LaBO3 (Pnma): adjusting pressure to reach a prescribed volume per atom

Calculations with SevenNet-0, performed in SevenNet, are used to determine the pressure at which the volume per atom of LaBO3 (Pnma) equals 12.64 Å³ to within 0.04 Å³. Calculations are available only at the following settings: 0, 1.5, 3 and 6 GPa.

The initial setting is 1.5 GPa. This gives 12.46 Å³.

So far the value is too low. It is known that pressure lowers the volume per atom. The search therefore moves to 0 GPa, and the result is 12.66 Å³. This is within the tolerance around the target, and no further runs are needed. The search required two runs in total.